The question to be answered is at which biaxial strain in the (001) plane the volume per atom of HfTiV2Si8 (Cm) reaches 13.934 Å³, within 0.010 Å³. It is answered by calculations with PBEsol in the unnamed code. Calculations can be carried out at the following settings only: -0.5, 0, +0.5 and +1 %.

A starting value of 13.846 Å³ is obtained at 0 %.
It is known that stretching a crystal usually gives it more volume. With the current value too low, the setting is therefore moved to +0.5 %, and 13.934 Å³ is obtained.
The target of 13.934 Å³ is thus met within the tolerance, and the search is complete after two runs.